Target: work function of MnPTe3 (single layer) equal to 4.550 eV within 0.020 eV, varying biaxial strain in its plane. Method LDA, code GPAW. The setting can only take the values -3, -1.5, 0, +1.5 and +3 %.

At −1.5 % the result is 4.442 eV. That is too low, and one run does not show which direction helps, so I ran −3 % as well: 4.341 eV.

Fitting a line through the last two results puts the target near +0.1 %. I ran the nearest setting, 0 %: 4.544 eV. This meets the target within the tolerance. Total: three runs.